Which of the crystals of space group P3m1 has the longitudinal speed of sound I am after

Question for this entry: which of the 12 crystals of space group P3m1 reaches a longitudinal speed of sound of 6.54 km/s (within 0.10 km/s)? Each candidate gets its own PET-OMAD-S calculation in UPET.

Here is the mean nearest-neighbour distance of each candidate, as known from earlier work:

```
candidate,mean nearest-neighbour distance (Å)
AlInSbN,2.157
Zn4TeSe2S,2.422
K2GeSnSb2,3.036
Hg2SeS,2.570
NaAgCl2,2.751
Zn2BeS3,2.203
Sc2InN3,2.098
GeSn2Te2Se,2.938
TiNb2CN2,2.158
InCuAg2,2.726
HfMoCN,2.176
AgGaS2,2.428
```

From what I have seen before for crystals of space group P3m1, the longitudinal speed of sound tends to fall as the mean nearest-neighbour distance rises. I pick candidates on that basis.

For GeSn2Te2Se, the first candidate, the result is 3.20 km/s.

That is too low, so next is a crystal with a smaller mean nearest-neighbour distance: Zn2BeS3, at 2.203 Å. It gives 5.98 km/s.

To bring the value up I chose Sc2InN3, whose mean nearest-neighbour distance of 2.098 Å is smaller. Its result is 6.53 km/s.

This is within tolerance, so the search ends here after three runs.